Pressure as a control of the lattice parameter c in NaAgB2Se4 (I422)

We determine the pressure at which the lattice parameter c of NaAgB2Se4 (I422) reaches 5.5424 Å, within 0.0070 Å, using PBEsol calculations in VASP 6.6.1. Calculations are available only at 0, 2, 4 and 8 GPa.

The first run, at 0 GPa, gives 5.5836 Å. The value so far is too high. Since pressure usually shortens the lattice parameters, the next run used 4 GPa, which gave 5.5113 Å.

Drawing a straight line through the last two results gives about 2.3 GPa for the target. At 2 GPa, the nearest setting available, the result is 5.5450 Å. The result meets the target of 5.5424 Å within the tolerance, ending the search after three runs.